Among 10 crystals of space group R3m that contain phosphorus, one with a longitudinal speed of sound of 4.4 km/s is sought. The tolerance is 0.1 km/s. Candidates are calculated one after the other with PET-OMAD-S in UPET.

The mean nearest-neighbour distance of every candidate is known from earlier calculations. It is listed below.

| candidate | mean nearest-neighbour distance (Å) |
|---|---|
| Al4Ga3As2P5 | 2.378 |
| Al4SbAs2P | 2.452 |
| Ga4SbAs2P | 2.441 |
| CaTiPN | 2.301 |
| AlGa2In2P5 | 2.405 |
| AlGa3InP5 | 2.372 |
| In4SbAs2P | 2.628 |
| Ga2In3As3P2 | 2.485 |
| InBPN | 1.808 |
| Ga8Bi2SbP5 | 2.413 |

Earlier results for crystals of space group R3m that contain phosphorus show a trend. Those with a larger mean nearest-neighbour distance mostly have a lower longitudinal speed of sound. This guides the choice. The rule applies only to crystals of space group R3m that contain phosphorus. First candidate: CaTiPN. The calculation gives 7.3 km/s. Too high. The next pick is In4SbAs2P, whose mean nearest-neighbour distance is larger, at 2.628 Å. The result is 3.9 km/s. Drawn straight through the last two results, the line meets the target near 2.580 Å in mean nearest-neighbour distance. Ga2In3As3P2 comes nearest of the rest, at 2.485 Å. The value is 4.4 km/s. This crystal is the one sought. The search ends.